Calculations with GFN1-xTB in tblite determine at which biaxial strain in the (0001) plane the volume per atom of AlInP2 (P3m1) comes to 23.283 Å³ within 0.070 Å³. The available settings are limited to -4.5, -3, -1.5 and 0 %.

We start at 0 % and obtain 23.813 Å³. So far the result is too high. From physics, stretching a crystal usually gives it more volume. This points to -3 %, and the run gives 22.821 Å³. A linear estimate from the last two runs places the target near -1.6 %. We run the closest available setting, -1.5 %, and obtain 23.312 Å³. The result meets the target of 23.283 Å³ within the tolerance, so the search stops after three runs.